Among 8 crystals of four elements, one with a density within 0.5 g/cm³ of 5.1 g/cm³ is sought. Calculations with PBEsol in the unnamed plane-wave code are run for one candidate at a time. The following table lists the known mean atomic mass of each candidate.

<table>
<tr><th>candidate</th><th>structure</th><th>mean atomic mass (u)</th></tr>
<tr><td>HfTa2CrW2</td><td>C2/m</td><td>160.0</td></tr>
<tr><td>CrW2MoN4</td><td>P3m1</td><td>71.5</td></tr>
<tr><td>LiNbAlP3</td><td>Ama2</td><td>36.6</td></tr>
<tr><td>Sr2SeSO6</td><td>P-1</td><td>38.2</td></tr>
<tr><td>AgGePS</td><td>R3m</td><td>60.9</td></tr>
<tr><td>CuPtIrRu</td><td>P3m1</td><td>138.0</td></tr>
<tr><td>Zr2Hf2SnSe10</td><td>R-3m</td><td>96.5</td></tr>
<tr><td>CoNiPd2Pt2</td><td>P4mm</td><td>120.1</td></tr>
</table>

Guided by earlier results for crystals of four elements, the search assumes that a higher mean atomic mass mostly means a higher density.

The search begins with CuPtIrRu, which gives 16.8 g/cm³.

That is too high, so a crystal with a lower mean atomic mass comes next: Sr2SeSO6, with 38.2 u. It gives 4.4 g/cm³.

Since the value is below the target, a candidate with a higher mean atomic mass is chosen: AgGePS, at 60.9 u. Its result is 4.8 g/cm³.

That makes it the crystal sought, and the search stops after three runs.